**The biaxial strain in the (0001) plane at which ZnS (wurtzite) reaches a target minimum direct gap**

At which biaxial strain in the (0001) plane does ZnS (wurtzite) have a minimum direct gap of 2.149 eV, within 0.007 eV? We answer this question with PBEsol calculations in Quantum ESPRESSO. Our runs are limited to the settings 0, +1, +2 and +3 %.

The first run, at 0 %, gives 2.163 eV. I start at one end of the range, and the result is too high. This leaves settings on one side only. With +2 %, the value becomes 2.056 eV. Since the results at 0 % and +2 % bracket the target, we choose +1 %, which lies between them, and obtain 2.146 eV. This meets the target of 2.149 eV within the tolerance, and the search finishes after three runs. Interpolation between the runs places the exact value of 2.149 eV at about +0.82 %.